Among 9 crystals of space group Pmmm, one is sought whose maximum zone-centre phonon frequency without LO shift equals 143.0 cm⁻¹ within 20.0 cm⁻¹. The candidates are calculated one after the other with PBE in the unnamed plane-wave code.

Earlier calculations provide the bulk modulus for every candidate, as shown below.

```
candidate   bulk modulus (GPa)
TaAlB4                   243.5
Sn3Pb3Te5S                41.2
TaInB4                   197.1
TiVSi2                   147.0
TiNbSi2                  146.8
TaZnB4                   237.3
TiTaSi2                  154.1
Mn2AlGa                  131.2
ZrVSi2                   132.1
```

The choice is guided by earlier results for crystals of space group Pmmm: where the bulk modulus is higher, the maximum zone-centre phonon frequency without LO shift is mostly higher as well. The search begins with TiTaSi2. Its maximum zone-centre phonon frequency without LO shift is calculated to be 387.8 cm⁻¹. As the value exceeds the target, the next candidate should have a lower bulk modulus. This is Mn2AlGa, at 131.2 GPa, which gives 317.6 cm⁻¹. The value is too high. Taking Sn3Pb3Te5S next, whose bulk modulus is 41.2 GPa and thus lower, gives 143.3 cm⁻¹. The result matches the target of 143.0 cm⁻¹ within the tolerance, so this crystal is the one looked for, found after three runs.